Among 9 crystals that contain hafnium, one with a minimum direct gap of 2.5 eV, within 0.2 eV, was sought. Each candidate was calculated in turn with PW91 in VASP. Before these calculations, all structures were relaxed with PBEsol.

The table below gives the known mean atomic mass of each candidate.

```
candidate            mean atomic mass (u)
CaHfAl2O6 (Imm2)                    36.85
BaHfAl2O6 (R32)                     46.58
HfSiO4 (I4_1/amd)                   45.10
ZrHfSe4 (P-4m2)                     97.60
Hf3SnPb2O9 (P4/mmm)                 80.84
Ba2HfTiO6 (P4/mmm)                  59.70
Hf3SnO8 (Amm2)                      65.18
Li8HfO6 (R-3)                       22.00
ZrHfO4 (P2_1/m)                     55.62
```

Earlier results for crystals that contain hafnium showed that those with a higher mean atomic mass mostly had a smaller minimum direct gap. This guided the choice of candidates. The first candidate was Li8HfO6, with a minimum direct gap of 5.8 eV. The result was above the target, and the next candidate was chosen with a higher mean atomic mass. This was Hf3SnO8 (65.18 u), which gave 3.1 eV. The straight line through the two latest results met the target at a mean atomic mass of about 74.78 u, and Hf3SnPb2O9, at 80.84 u, was the nearest candidate left. It gave 2.2 eV. The search closed without a result. From the values obtained and the rule that guided the choice of candidates, the mean atomic mass sought lay between 65.18 u and 80.84 u. Of the candidates still untried, none fell between these limits. Among the crystals computed, Hf3SnPb2O9 was closest, at 2.2 eV.